Aim of this experiment: find, among 13 crystals of space group C2, one with a minimum direct gap of 1.762 eV (tolerance 0.200 eV). Method: GLLB-SC in GPAW, one candidate after the other. The crystal structures had been relaxed with r2SCAN before these calculations. The following table gives the known mean atomic mass of the candidates.

```
candidate     mean atomic mass (u)
Cd4Bi6ICl                    155.5
Y2ScIn3N6                     54.3
SiGe3O8                       31.2
AlInHgTe2S2                   94.5
Si2GeO6                       25.0
CaAlInTe2S2                   71.6
HfSnTe2Se2                   118.4
TiGeSn2Se4S4                  66.8
Ge3Sn3N8                      49.0
Cd4P6ICl                      66.5
TiSn3Se2S6                    62.9
Si5SnC6                       27.6
Si3Ge3N8                      29.6
```

Among crystals of space group C2, a higher mean atomic mass mostly goes with a smaller minimum direct gap, as earlier results show. We use this to choose which candidate to calculate.

1. We begin with Cd4Bi6ICl. Result: 0.800 eV.
2. We are below the target and go to a lower mean atomic mass: the calculation for HfSnTe2Se2, with a mean atomic mass of 118.4 u, yields 1.133 eV.
3. The last two results, on a straight line, point to a mean atomic mass of roughly 48.3 u. Among those left, Ge3Sn3N8 is closest (49.0 u). Result: 1.753 eV.

This is within tolerance: Ge3Sn3N8, with 1.753 eV (target 1.762 eV, three runs in total).